## Matching a desired density of states near the Fermi level across crystals that contain cobalt

Calculations with FLEUR MaX-R8.1 at the LDA (VWN) level are applied to 13 crystals that contain cobalt, one at a time, to find a crystal whose density of states near the Fermi level is 1.47 states/eV per atom within 0.03 states/eV per atom. All crystals were first relaxed at the PBE level, and these structures were then used throughout.

For all candidates the mean atomic mass is available in advance, as the following table shows.

| candidate | mean atomic mass (u) |
|---|---|
| CoNiPd2 (P4/mmm) | 82.6 |
| MnCo2Au (Pmm2) | 92.4 |
| CoPd (R-3m) | 82.7 |
| FeCo2Pd (P4mm) | 70.0 |
| MnCo2Ge (Heusler) | 61.4 |
| MnGaCo2 (Heusler) | 60.6 |
| CoMo3 (P4/mmm) | 86.7 |
| Ti2CoCu3W2 (I4mm) | 89.1 |
| Fe2CoNi4Pd (C2/m) | 64.0 |
| GaCo (CsCl type) | 64.3 |
| In2CoNi (P4/mmm) | 86.8 |
| NbCoSb (half-Heusler) | 91.2 |
| CoNi2Pt (P2/m) | 92.8 |

Among crystals that contain cobalt, earlier results indicate that a higher mean atomic mass mostly goes together with a higher density of states near the Fermi level, which served as a guide in selecting the next candidate.

1. The first calculation, for CoMo3, returns 1.28 states/eV per atom.
2. The value lies below the target, which points to a candidate whose mean atomic mass is higher. For CoNi2Pt, with 92.8 u, the result is 1.44 states/eV per atom.

The crystal thus satisfies the requirement, and the search concluded after two runs.